Biaxial strain in the (11-20) plane and the volume per atom of CdO (wurtzite)

The target was a volume per atom of 16.315 Å³, within 0.020 Å³, for CdO (wurtzite), to be reached by choosing the biaxial strain in the (11-20) plane. The calculations were done with PBEsol in Quantum ESPRESSO 7.5. Only -2, -1, 0, +1 and +2 % were available as settings for the runs.

The starting point was +2 %, where the value came out as 16.399 Å³. The last value was too high. The next setting, 0 %, was taken from the side indicated by the fact that stretching a crystal usually gives it more volume, and the run gave 16.220 Å³. From the last two runs, a linear estimate placed the target near +1.1 %. The closest setting that could be used was +1 %, where the value was 16.308 Å³. The result matched the target of 16.315 Å³ within the tolerance, and no further runs were made.